For CoSbS (Pmn2_1), the pressure required for a volume per atom of 16.37 Å³ within 0.06 Å³ is located by successive PET-OMat-S runs in UPET. Calculations are available only at the following settings: 0, 2.5, 5 and 7.5 GPa.

The first setting, 0 GPa, yields 17.20 Å³.

The current value is too high. Since pressure lowers the volume per atom, the next run uses 5 GPa and gives 16.54 Å³.

The change was in the right direction but insufficient. Continuing to 7.5 GPa gives 16.26 Å³.

The search ends without a match. Adjacent settings 5 GPa and 7.5 GPa bracket the target of 16.37 Å³, yet both results fall outside the tolerance. The nearest result is 16.26 Å³, from 7.5 GPa, and a straight line between the two reaches the target near 6.5 GPa.